A crystal with a set elastic constant C11, sought among crystals of space group P3m1

Using MACE-MPA-0+D3(BJ) in MACE 0.3.16, we calculate the elastic constant C11 of one candidate after another from 9 crystals of space group P3m1 until one comes within 8 GPa of 287 GPa.

Earlier calculations give the formation energy for every candidate, as set out in the following table.

```
candidate  formation energy (eV/atom)
Mo4SeS7                        -0.950
InAlN2                         -0.699
GaIn3S4                        -0.625
Mg2ZnCdO4                      -2.077
Al2SeS                         -0.766
GaIn3Se4                       -0.515
Al3AsP2                        -0.528
CeSO                           -2.671
GaIn3Te4                       -0.282
```

For crystals of space group P3m1, previous results indicate that the elastic constant C11 is mostly lower where the formation energy is higher. The search makes use of this when choosing the next crystal.

We start with InAlN2. Its elastic constant C11 is 262 GPa. The result is below the target. We therefore move to a lower formation energy and take Mo4SeS7 (-0.950 eV/atom), which gives 288 GPa. This is the crystal that was sought, so the search stops after two runs.